I looked for the biaxial strain in the (0001) plane that brings the volume per atom of ZnCd2HgS4 (P3m1) to 23.661 Å³, within 0.040 Å³, using PBE+D3(BJ) in CP2K and trying one setting after another. The settings open to us are -1.6, -0.8, 0, +0.8 and +1.6 %, and no other values can be run.

To begin with I tried 0 %, which gave 24.140 Å³.

The value so far was too high, and since stretching a crystal usually gives it more volume, the next setting had to lie on the side that corrects this. I chose -1.6 %, which gave 23.677 Å³. Since this lies within the tolerance, the search was complete after two runs.